We calculate the density of states near the Fermi level of 12 crystals of space group Pm-3m one after the other with TM in VASP 6.6.1, until a value lies within 0.04 states/eV per atom of 0.87 states/eV per atom.

Already available is the mean atomic mass of every candidate, as shown below.

| candidate | mean atomic mass (u) |
|---|---|
| Y3CuN | 68.9 |
| TiTa3C4 | 79.8 |
| Hg3PbTe4 | 164.9 |
| Ta3MoC4 | 85.9 |
| Ta3WC4 | 96.8 |
| Y3CdN | 78.6 |
| Zn3PbTe4 | 114.2 |
| Ta3VC4 | 80.2 |
| Y3MgN | 61.0 |
| Y3ZnN | 69.2 |
| Cd3PbTe4 | 131.9 |
| ZrTa3C4 | 85.3 |

Earlier results show a trend for crystals of space group Pm-3m. Those whose mean atomic mass is higher mostly have a lower density of states near the Fermi level, and this guides the selection. The first candidate is Ta3WC4, with a density of states near the Fermi level of 0.34 states/eV per atom. To bring the value up, Y3MgN is chosen for its lower mean atomic mass of 61.0 u. It yields 1.14 states/eV per atom. From a straight line through the last two points, the target lies at a mean atomic mass of about 73.1 u, so Y3ZnN, the nearest remaining candidate at 69.2 u, is next and gives 0.89 states/eV per atom. This crystal fits the requirement within the tolerance, which completes the search after three runs.